**AlInSbP (P3m1): choosing the biaxial strain in the (11-20) plane to obtain a given density**

To find the biaxial strain in the (11-20) plane that brings the density of AlInSbP (P3m1) to 4.64 g/cm³ within 0.01 g/cm³, a series of PET-MAD-S 1.6 calculations was run in UPET 0.3.1. Calculations are, however, available only at -3, -2, -1 and 0 %, so the answer must be drawn from these settings alone.

The calculation at 0 % returns 4.49 g/cm³. -2 % is the setting taken next. The reasoning is straightforward: the value is at present too low, and stretching a crystal usually lowers its density. At -2 % the calculation gives 4.60 g/cm³. A straight line through the last two runs reaches the target at about -2.7 %. The nearest available setting is -3 %, which gives 4.65 g/cm³. As this is within the tolerance of the target, the search is complete, having required three runs in all.

The calculations just described are summarised, run by run and in the order performed, in the following table.

```
strain (%)  density (g/cm³)
0                      4.49
-2                     4.60
-3                     4.65
```